We search among 12 nitrogen interstitials for one with a defect formation energy of 4.516 eV within 0.200 eV, computing one candidate after the other with SevenNet-0 in SevenNet 0.13.0. Earlier calculations give the maximum shift of a host atom of each candidate, as the following table lists.

```
candidate   crystal structure                                                                      defect  max. shift of a host atom (Å)
Al2GaInN4               P-42m                                            N interstitial, cell of 33 atoms                          0.595
HfN                 rock salt                                            N interstitial, cell of 33 atoms                          0.381
Al2Pd            antifluorite                                            N interstitial, cell of 49 atoms                          0.390
YN                zinc blende                                            N interstitial, cell of 33 atoms                          1.054
Al2PN                     R3m  N interstitial, −1.5% biaxial strain in the (0001) plane, cell of 29 atoms                          0.856
Hf                        hcp                                            N interstitial, cell of 37 atoms                          0.023
WMo2C3                  P-6m2                                            N interstitial, cell of 25 atoms                          0.532
Si5GeN8                    Pm                                            N interstitial, cell of 43 atoms                          0.630
HfTiMo2Si4                 Pm                                            N interstitial, cell of 33 atoms                          0.183
MnNi3              Cu3Au type                                            N interstitial, cell of 33 atoms                          0.096
TaNbP4                     Cm                                            N interstitial, cell of 37 atoms                          0.140
Ti2N                 P4_2/mnm                                            N interstitial, cell of 25 atoms                          0.078
```

Earlier results for nitrogen interstitials show that those with a larger maximum shift of a host atom mostly have a higher defect formation energy. We use this to guide the choice.

The search begins with the N interstitial in HfN and obtains 1.519 eV. That is too low, so we take a crystal with a larger maximum shift of a host atom: the N interstitial in Al2PN, with 0.856 Å. It gives 0.173 eV. Contrary to the rule, the N interstitial in Al2PN lands further from the target, so other factors besides the maximum shift of a host atom matter. We continue. Since the value is too low, we choose the N interstitial in YN, with a larger maximum shift of a host atom of 1.054 Å, and obtain 4.531 eV. With this the target 4.516 eV is reached, and this crystal is our answer. The search uses three runs.